Search among crystals of space group Im-3m for a target density

PET-OMAD-S calculations in UPET are run one candidate at a time to find which of 13 crystals of space group Im-3m has a density of 13.13 g/cm³, within 0.20 g/cm³. Below, the known mean atomic mass is given for each candidate.

| candidate | mean atomic mass (u) |
|---|---|
| K3W4O12 | 55.0 |
| TiRu4Si3 | 67.1 |
| Sc4AgRh3 | 74.6 |
| Sc3AlIr4 | 116.3 |
| Y3Al4Ni | 54.2 |
| AlRu4Si3 | 64.4 |
| Nb7Au | 105.9 |
| VRh12Sb3 | 103.2 |
| Sc4Ag3Rh | 75.8 |
| TeSe3 | 91.1 |
| LiLa3Ag4 | 106.9 |
| Ti3Ru4Si | 72.0 |
| ScAl3Ir4 | 111.8 |

The choice is guided by earlier results for crystals of space group Im-3m: those with a higher mean atomic mass mostly have a higher density.

VRh12Sb3 is the first candidate. Its density is 11.83 g/cm³.

ScAl3Ir4 follows, as its mean atomic mass of 111.8 u is higher and the last result was too low. The result is 13.24 g/cm³.

This matches the target of 13.13 g/cm³ within the tolerance, and after two runs the crystal sought has been found.